# Searching crystals that contain copper for a given density

Among 9 crystals that contain copper, we are looking for one with a density of 3.6 g/cm³, within 0.2 g/cm³. We compute the density for one crystal after another, using PBE in the unnamed plane-wave code.

The table below gives the mean atomic mass of each candidate, which we know in advance.

```
candidate                   mean atomic mass (u)
Al5Cu (P-62m)                                 33
GaCuSe2 (I-42d)                               73
NiCu5 (P-62m)                                 63
HfCuSi3 (cubic perovskite)                    65
Al3Cu (Cu3Au type)                            36
CuP (P4/mmm)                                  47
CuMoH6 (Pm-3m)                                21
Ni2Cu (P-3m1)                                 60
Al2Cu (P4/mmm)                                39
```

To choose the next candidate, we lean on earlier results for crystals that contain copper, which show that those with a higher mean atomic mass mostly have a higher density. Starting with Al2Cu, the density is 4.0 g/cm³. Too high. Al3Cu, whose mean atomic mass is 36 u, is lower in mean atomic mass and gives 4.0 g/cm³. The result exceeds the target. The next choice, Al5Cu, has a lower mean atomic mass of 33 u and gives 3.5 g/cm³. That settles it: this is the crystal we were looking for, found after three runs.